The aim here is to find, among 13 crystals that contain lithium, one with a Debye temperature of 340.64 K to within 20.00 K. Each candidate is calculated in turn using MACE-MPA-0+D3(BJ) in MACE.

For guidance, the table below gives the known mean atomic mass of every candidate.

```
candidate       structure  mean atomic mass (u)
NaLiIn2Se4            I-4                    72
LiAgCl2            P4/mmm                    46
Li4Sn2SO5              Cm                    31
Li4Sn2S5O              Cm                    37
NaLiTaNbO6             R3                    40
LiTa2AgO6            Cmmm                    57
LiCu7O4              P2/m                    43
NaCa2LiSi2H2O8         P1                    19
Li2SnS3            Cmc2_1                    38
LiScNbAlO6             Pm                    27
Li2NbVO6              R-3                    25
Li2MgO2             P-3m1                    14
NaLiS2              P-6m2                    24
```

Earlier work on crystals that contain lithium suggests a helpful rule for them: where the mean atomic mass is higher, the Debye temperature is mostly lower. This guides the choice. The first candidate is Li2SnS3, with a Debye temperature of 274.07 K. The value falls short, so we move to Li4Sn2S5O, with a lower mean atomic mass of 37 u, and obtain 284.12 K. Too low, so a lower mean atomic mass is called for. The next choice is LiScNbAlO6, at 27 u, and it yields 532.48 K. A linear estimate through the two most recent results gives a mean atomic mass of about 35 u. Of the candidates still available, Li4Sn2SO5 lies nearest at 31 u, and its result is 351.98 K. It therefore matches the target of 340.64 K, and the search is complete.